The study searches 16 crystals of three elements for one with a mean nearest-neighbour distance of 2.61 Å, within 0.04 Å. We compute the mean nearest-neighbour distance for one candidate after another, using PBEsol in SIESTA.

We start from the mean atomic mass, which the table gives for each candidate.

| candidate | mean atomic mass (u) |
|---|---|
| ZrCrN2 (P-6m2) | 42.8 |
| FeCuSe2 (P3m1) | 69.3 |
| InH2Cl (P6/mmm) | 38.1 |
| HfSnS4 (Cmmm) | 70.9 |
| PdPtSi (I-4m2) | 109.9 |
| Ga2CdO4 (spinel) | 45.1 |
| BaLu2Zr (P-6m2) | 144.6 |
| CrCuS2 (R-3m) | 44.9 |
| TiNbN2 (P-6m2) | 42.2 |
| VCrO4 (Cmmm) | 27.8 |
| Al2GaP3 (P3m1) | 36.1 |
| Zr3Hf2O10 (C2/m) | 52.7 |
| Ta2NbTe6 (C2/m) | 135.6 |
| ScGaO3 (R3c) | 32.5 |
| BaPbP (P-6m2) | 125.2 |
| Cu3Ag3Sn2 (P-6m2) | 94.0 |

Earlier work on crystals of three elements shows the mean nearest-neighbour distance mostly rising together with the mean atomic mass, so candidates with a higher mean atomic mass are expected to have a larger mean nearest-neighbour distance.

1. VCrO4 comes first and gives 1.90 Å.
2. The value falls short, so we move to Cu3Ag3Sn2, with a higher mean atomic mass of 94.0 u. It returns 2.78 Å.
3. A linear estimate from the last two results suggests a mean atomic mass of about 81.2 u. Among those left, HfSnS4 is closest with 70.9 u. Its result is 2.51 Å.

The screening stops at this point. For the target of 2.61 Å, the results so far and the guiding rule call for a mean atomic mass between 70.9 u and 94.0 u. None of the candidates still untried lies in that interval. Of the crystals computed, HfSnS4 comes closest, with 2.51 Å.